This search covers 9 crystals that contain sodium. The aim is a formation energy of −1.5397 eV/atom, within 0.0500 eV/atom, calculated with PBEsol in VASP 6.6.1, one crystal after another. Earlier calculations supply the mean nearest-neighbour distance of the candidates. They appear in the following table.

| candidate | mean nearest-neighbour distance (Å) |
|---|---|
| NaClF2 (R-3m) | 1.9610 |
| NaSn2BiO6 (R3) | 2.1170 |
| KBaNaSnO4 (P-1) | 2.2564 |
| NaBiS2 (Cmmm) | 2.8006 |
| Na2LiSbO4 (P-6m2) | 2.0665 |
| NaVS2 (P-3m1) | 2.5254 |
| NaAgO2 (C2/m) | 2.0982 |
| Na2NdBiSb (P4/nmm) | 3.0326 |
| NaLaPd10 (P6/mmm) | 2.7156 |

Among crystals that contain sodium, a larger mean nearest-neighbour distance mostly goes with a higher formation energy, according to earlier results. The search uses this to pick candidates. NaAgO2 goes first, with a formation energy of −0.7544 eV/atom. Since the value is too high, we try NaClF2, which has a smaller mean nearest-neighbour distance (1.9610 Å). Result: −1.5373 eV/atom. That matches −1.5397 eV/atom, and the search ends with this crystal after two runs.